**How we picked a crystal by its mean nearest-neighbour distance from crystals that contain tin**

Among 11 crystals that contain tin, we looked for a crystal whose mean nearest-neighbour distance came to 2.4868 Å, to within 0.0200 Å, running PBEsol in VASP for one candidate at a time. The mean atomic mass of every candidate was already known and was listed as follows.

```
candidate            mean atomic mass (u)
Fe9AuSn2 (Cmmm)                      78.1
GeSn (R3m)                           95.7
PtSn3Se2S6 (R-3m)                    75.1
OsSnTe (Pmn2_1)                     145.5
Sn2NCl (P-4m2)                       71.7
TiSnPb2O6 (R3m)                      67.7
Ni3Cu2PdSn2 (Pn-3m)                  80.9
Sn3Te2S (P-3m1)                     107.2
CuAgHgSnSe4 (Ama2)                  100.8
NbNi4Sn (F-43m)                      74.4
Zn2SnO3 (I-4m2)                      49.6
```

Earlier results for crystals that contain tin showed that those with a higher mean atomic mass mostly had a larger mean nearest-neighbour distance. We used that to guide the choice.

The first candidate was Sn2NCl, and its mean nearest-neighbour distance came out as 2.3645 Å. It was too low, so we went for a crystal with a higher mean atomic mass. That was Ni3Cu2PdSn2, at 80.9 u, and it came out at 2.5982 Å. A straight line through the last two results put the target at a mean atomic mass of about 76.5 u. Of the crystals left, PtSn3Se2S6 came nearest, with 75.1 u, and it gave 2.4856 Å. This was the crystal we wanted, so we stopped there.